Using HSE06 in VASP, we look for the pressure that brings the band gap of LaAlO3 (cubic perovskite) to 5.048 eV, within 0.005 eV. For the structure relaxation, LDA was used, which is not the method behind the values shown here. The set of allowed settings is limited to 0, 3, 6, 9 and 12 GPa.

As a starting point, we take 0 GPa. The result is 4.954 eV. The first run was made at an extreme setting, and the result was below the target. This leaves settings on one side only. We therefore try 3 GPa next and obtain 4.982 eV. Following a straight line through the last two points, the target should lie near 10.1 GPa. So the next run is at 9 GPa, the closest setting, and gives 5.033 eV. A linear estimate from the last two runs puts the target near 10.8 GPa. The nearest setting we can use is 12 GPa. It gives 5.057 eV. The target 5.048 eV lies between the results for 9 GPa and 12 GPa, which are neighbouring settings, but neither result is within the tolerance. The closest is 12 GPa, with 5.057 eV. A straight line between the two results reaches the target at about 10.9 GPa.